### Finding a given effective hole mass among crystals of three elements

Candidates: 14 crystals of three elements. Target effective hole mass 0.8 mₑ ± 0.1 mₑ. One calculation per candidate, GLLB-SC, GPAW. Relaxation was done separately, with PBEsol. Candidates with their minimum direct gap, as calculated before:

```
candidate	minimum direct gap (eV)
In3BP4 (P-43m)	1.544
Hf2SiN4 (Cc)	4.290
AlInAs2 (I-42d)	1.664
B2PN (Cm)	1.625
SrCdF4 (P4/nmm)	7.393
MgGeN2 (Pna2_1)	4.708
ZrSiO4 (I4_1/amd)	8.492
Al2SbAs (Pmn2_1)	1.620
Ga3AsP2 (P3m1)	2.151
Al2InAs3 (Imm2)	2.099
Zn3Te2S (P3m1)	1.007
Hf3SnSe8 (P-4)	2.729
AgNO3 (R-3c)	3.292
TiSi2C3 (P3m1)	2.195
```

Previous results for crystals of three elements: larger minimum direct gap, mostly larger effective hole mass. Used to order the candidates.

Start with In3BP4: 0.5 mₑ.

This is too low, so the next candidate has a larger minimum direct gap: TiSi2C3, with 2.195 eV. It gives 0.8 mₑ.

TiSi2C3 reaches 0.8 mₑ, which meets the target. Two runs in total.